At which biaxial strain in the (001) plane does the Fermi velocity of TiN (rock salt) reach 7.834 ×10⁵ m/s, give or take 0.030 ×10⁵ m/s? Calculations with LDA in VASP can answer that. Only -4.5, -3, -1.5 and 0 % are available as settings for the runs.

To begin with, a run at 0 % gives 7.426 ×10⁵ m/s.

The opening run sat at one end of the range of settings, and its value was too low. With only one direction left to explore, we move to −3 %, which produces 7.755 ×10⁵ m/s.

The result moved toward the target without reaching it. A run further on, at −4.5 %, gives 7.889 ×10⁵ m/s.

The search ends without a match. Settings −4.5 % and −3 % sit next to each other and bracket the target of 7.834 ×10⁵ m/s, but both results miss it by more than the tolerance. Of the two, −4.5 % comes closer, with 7.889 ×10⁵ m/s. Drawing a straight line between them puts the target at roughly −3.9 %.